Biaxial strain in the (010) plane and the Fermi velocity of TiW (Cmmm)

For TiW (Cmmm), the biaxial strain in the (010) plane is sought at which the Fermi velocity equals 3.840 ×10⁵ m/s, with a tolerance of 0.010 ×10⁵ m/s. The values are obtained from calculations with WC in FLEUR. The calculations rest on crystal structures obtained beforehand by relaxation with PBE. For this purpose, computations are limited to the values -0.8, 0, +0.8 and +1.6 %.

A first calculation is carried out at 0 % and returns 3.991 ×10⁵ m/s. The result lies above the target. Since one run alone does not show which way to go, a further calculation follows at -0.8 %. It yields 4.063 ×10⁵ m/s.

Drawing a straight line through the two most recent runs gives an estimate of about +1.68 %. Of the available settings, +1.6 % lies nearest, and the run there gives 3.843 ×10⁵ m/s. The result is therefore close enough to the target of 3.840 ×10⁵ m/s, and the search ends after three runs.